The aim is to find the share of In replaced by Al at which the lattice parameter a of In8Sb7As (Fmm2) equals 8.62 Å to within 0.03 Å. Calculations were performed with PBEsol in VASP. The computed settings are restricted to 0, 25, 50, 87.5 and 100 %.

At 87.5 %, the first calculation yields 8.71 Å. As the value is above the target and its dependence on the setting is not yet known, a further run was made at 50 %, yielding 8.87 Å.

The last step went in the wrong direction, so the next run was made on the other side, at 100 %. It gives 8.64 Å. The deviation from the target of 8.62 Å is within the tolerance, and the search ends after three runs.